Calculations with PBE in GPAW are used to find the strain along [010] under uniaxial stress for which WSiGe (Amm2) attains a volume per atom of 14.73 Å³, to within 0.02 Å³. The settings considered here are restricted to -1, 0, +1 and +2 %.

Starting at 0 %, the calculation gives 14.56 Å³. It is known that stretching a crystal usually gives it more volume. With the current value too low, the calculation was therefore repeated at +1 %, which yielded 14.66 Å³. A linear estimate from the last two runs places the target near +1.7 %. The closest setting available is +2 %, and it yields 14.77 Å³. The target of 14.73 Å³ lies between the results for the neighbouring settings +1 % and +2 %, but neither result falls within the tolerance. The closest is +2 %, with 14.77 Å³. Linear interpolation between the two results places the target at about +1.6 %.